**Crystals that contain vanadium screened for a target volume per atom**

The task is to find, among 11 crystals that contain vanadium, a crystal with a volume per atom of 17.056 Å³, within 0.300 Å³. Candidates are calculated one after another with AM05 in VASP.

The candidates and their known mean atomic mass are as follows.

```
candidate,structure,mean atomic mass (u)
V6SiGe,Pm-3,50.80
Ta3VO10,Amm2,53.84
V3Si,Pm-3n,45.23
VCrB7C,Pm,19.06
Nb4VC2N3,P-6m2,48.86
LuVO4,I4_1/amd,48.32
VCr3,Fm-3m,51.73
V2Mo2Si5Ge3,Amm2,54.34
TiVO4,I-4m2,27.13
VCu3Se3S,R3m,63.82
Ti3VWC5,R3m,43.84
```

For crystals that contain vanadium, earlier results indicate that a higher mean atomic mass mostly goes with a larger volume per atom, and the choice of candidates is guided by this.

We begin with VCrB7C, which gives 7.232 Å³. Since the value lies below the target, VCr3 follows, with its higher mean atomic mass of 51.73 u. It yields 11.396 Å³. This is too low, so a crystal with a higher mean atomic mass is chosen next: VCu3Se3S, with a mean atomic mass of 63.82 u. It gives 20.741 Å³. The last two results indicate, by a linear estimate, a mean atomic mass of roughly 59.05 u. Among those left, V2Mo2Si5Ge3 with 54.34 u is nearest, and its result is 13.441 Å³. The search is therefore concluded without a crystal that meets the target of 17.056 Å³. On the evidence collected and by the search rule, the mean atomic mass of the wanted crystal should lie between 54.34 u and 63.82 u. No candidate that has not yet been computed lies in this range. Of the crystals examined, V2Mo2Si5Ge3 came closest, with 13.441 Å³.